Question: which of 9 crystals of three elements has a formation energy of -0.57 eV/atom, within 0.06 eV/atom? Method: MACE-MPA-0 in MACE, one candidate per run.

Earlier calculations provide these values of the mean nearest-neighbour distance:

| candidate | structure | mean nearest-neighbour distance (Å) |
|---|---|---|
| Na4MgAu | I422 | 3.103 |
| MgHgO2 | P-4m2 | 2.072 |
| K4Br2O | I4/mmm | 2.794 |
| Zn2SeO | P3m1 | 2.154 |
| Zr2SiGe3 | Cm | 2.659 |
| TiPdPt2 | P4mm | 2.730 |
| SrCaSn | Pnma | 3.286 |
| Ba2Bi2O5 | P2_1/c | 2.250 |
| Mg4InSb | R-3m | 2.890 |

The choice is guided by earlier results for crystals of three elements. In these, a larger mean nearest-neighbour distance mostly comes with a higher formation energy. Mg4InSb is calculated first. It gives -0.15 eV/atom. Above the target. The search turns to Zr2SiGe3, whose mean nearest-neighbour distance is 2.659 Å, a smaller value. Its result is -0.61 eV/atom. This crystal is the one sought. The search ends.